The question is which of 11 crystals that contain sulfur has a minimum direct gap of 1.5 eV, within 0.1 eV. Candidates were calculated one after another with PBEsol using VASP 6.6.1.

Each candidate's mean atomic mass, known beforehand, is shown below.

| candidate | structure | mean atomic mass (u) |
|---|---|---|
| Zn4GeS6 | Cc | 48 |
| MgCuAgSiS4 | I-4 | 44 |
| Hf3TiS8 | I-42m | 70 |
| Na5InS4 | P2_1/m | 36 |
| NaLiZnS2 | I-4m2 | 32 |
| HfAg2PbS4 | C2/m | 91 |
| Li2CdSnS4 | Pmn2_1 | 47 |
| Mg2BeCd2HgS6 | Pm | 56 |
| Cd2Pb3Te2S3 | R3m | 120 |
| Pb2TeS | R-3m | 144 |
| ZnHg2PbS4 | R3m | 100 |

The selection was guided by earlier results for crystals that contain sulfur, in which a higher mean atomic mass is mostly accompanied by a smaller minimum direct gap.

1. The calculation for Hf3TiS8, taken first, gave 0.6 eV.
2. As the value fell short of the target, NaLiZnS2, whose mean atomic mass is lower at 32 u, was calculated next and gave 2.1 eV.
3. According to a linear estimate, a mean atomic mass of about 47 u is required. The nearest candidate left is Li2CdSnS4, at 47 u, which gave 1.9 eV.
4. As the value exceeded the target, Mg2BeCd2HgS6, whose mean atomic mass is higher at 56 u, was calculated next and gave 1.6 eV.

Since the result corresponds to the target of 1.5 eV, this crystal was taken as the one sought.